For CaLaPd4Ge4 (C2/m), the aim is a density of 7.546 g/cm³ within 0.007 g/cm³. The strain along [010] under uniaxial stress is varied, and each setting is calculated with PET-OMat-S in UPET. The available settings for this search are -1.5, 0, +1.5 and +3 %, so the answer has to be taken from these alone.

A first calculation at 0 % gives a value of 7.586 g/cm³.

Because stretching a crystal usually lowers its density, a result that is too high tells us which side of the range to try next. We therefore choose +1.5 % and obtain 7.542 g/cm³. The result is close enough to the target of 7.546 g/cm³, and the search stops after two runs.